This search asks which biaxial strain in the (001) plane gives CdO (rock salt) a strain normal to the plane of -0.72 %, within 0.10 %. The calculations are done with TM in VASP. Runs can be done at -1.6, -0.8, +0.8 and +1.6 %, but not at any setting in between or beyond.

At -0.8 %, the first result is 0.74 %. Physics helps here: a crystal that is stretched in a plane usually gets thinner across it. As the current value is too high, we move to +0.8 %. The result is -0.70 %. That is close enough to the target of -0.72 %, so the search ends after two runs.